The aim is to find the pressure at which CeRu4P12 (Im-3) has a density of 5.998 g/cm³ (tolerance 0.010 g/cm³). Calculations were run with r2SCAN in the unnamed plane-wave code. The available settings are limited to 0, 2, 4, 6 and 8 GPa.

At 0 GPa, the starting point, the result is 5.809 g/cm³.

The current value is too low, and pressure raises the density. The search therefore continued with 2 GPa, which produced 5.874 g/cm³.

From a linear estimate the target should lie at roughly 5.8 GPa. The run is made at 6 GPa, the closest available setting, and returns 5.997 g/cm³.

With 5.997 g/cm³ at 6 GPa, the condition is satisfied and the search ends after three runs.